## On the biaxial strain in the (0001) plane required for a given density of Hf2Ti3N5 (R-3m)

The question considered here is which biaxial strain in the (0001) plane gives Hf2Ti3N5 (R-3m) a density of 8.95 g/cm³, to within 0.02 g/cm³. It is answered with PBE calculations carried out in VASP 6.6.1. The set of settings at which calculations were possible is limited to -1, 0, +1 and +2 %.

A first run is made at 0 %, giving 9.06 g/cm³. The value obtained so far is too high. Since stretching a crystal usually lowers its density, the next run uses +2 %, which gives 8.83 g/cm³. A straight line through the preceding two runs meets the target at approximately +1.0 %. Since +1 % is the nearest setting available, the calculation is made there, giving 8.95 g/cm³. This lies within the tolerance around the target of 8.95 g/cm³, and the search ends after three runs.